Here we search 10 crystals that contain sulfur for a minimum direct gap of 3.11 eV. The tolerance is 0.08 eV. We calculate one candidate after the other with PBE0@PBE in GPAW. We did not relax the structures with the same method. That step was done with PBEsol. For each candidate we already know the mean atomic mass. The table lists it.

```
candidate  structure  mean atomic mass (u)
Zn2CdS3        I-4m2                    57
LiNbS2      P6_3/mmc                    41
Ag2HgGeS4        I-4                    77
Rb4SnS4        P-43m                    65
B2CS             R3m                    16
LaSF          P4/nmm                    63
KPH2SO3           Cm                    19
LiAg3S2         Ibam                    66
AlGaIn2S6         P1                    52
Zn4Se3S           Pm                    66
```

Earlier results give us a rule of thumb for crystals that contain sulfur. When the mean atomic mass is higher, the minimum direct gap is mostly smaller. This guides which candidate we try.

We start with Rb4SnS4. The result is 3.92 eV. This is too high, so we go to a crystal with a higher mean atomic mass. That is Ag2HgGeS4, with 77 u. Its result is 2.10 eV. Too low. The next candidate should have a lower mean atomic mass. We choose LiAg3S2, whose mean atomic mass is 66 u, and get 3.08 eV. The search is over after three runs: this crystal is the one we were looking for.